Screening crystals of space group P3m1 by minimum direct gap

Among 13 crystals of space group P3m1, one with a minimum direct gap of 1.908 eV, within 0.200 eV, is wanted. The calculations are done with rev-vdW-DF2 in CP2K 2026.2, candidate by candidate. For the structure relaxation, r2SCAN was used, which is not the method behind the values shown here. We already have the mean atomic mass for all candidates, as listed below.

| candidate | mean atomic mass (u) |
|---|---|
| Zn4TeSeS2 | 66.53 |
| Mg4SiGeO8 | 23.28 |
| Al2InSb3 | 89.01 |
| MgZnSeS | 50.18 |
| Cd3Te2Se | 111.90 |
| Zn3Te2Se | 88.39 |
| Sc5BN6 | 26.64 |
| Cd3HgS4 | 83.26 |
| AlGa4BN6 | 33.39 |
| GeC | 42.32 |
| Al5BN6 | 19.15 |
| SiC | 20.05 |
| Mg4TiSiO8 | 21.51 |

For crystals of space group P3m1, a higher mean atomic mass has mostly gone together with a smaller minimum direct gap in earlier results, and this helps us decide which candidate to try.

We begin with Al5BN6. Its minimum direct gap comes out as 4.226 eV. Since the result is above the target, we look for a higher mean atomic mass. Zn4TeSeS2, at 66.53 u, gives 0.145 eV. Drawing a straight line through the previous two points, the target should be near a mean atomic mass of 46.06 u. The nearest remaining candidate is GeC, at 42.32 u, which gives 3.485 eV. The linear estimate from the last two results is a mean atomic mass of about 53.75 u. The closest remaining candidate is MgZnSeS, with 50.18 u, and it yields 1.774 eV. That is close enough to 1.908 eV, and the search among the crystals is complete.